The biaxial strain in the (0001) plane at which the volume per atom of Si2GeSn (P-6m2) comes to 23.44 Å³, within 0.07 Å³, is sought. Calculations were performed with PBEsol in GPAW 26.7.0. No settings other than -1.2, 0, +1.2 and +2.4 % were considered in the calculations.

A first run is made at 0 %. It gives 23.92 Å³. The next run used -1.2 %, which gave 23.48 Å³. This setting was chosen on the side indicated by physics, since stretching a crystal usually gives it more volume and the preceding value was too high. This value lies within the tolerance, so the search was concluded after two runs.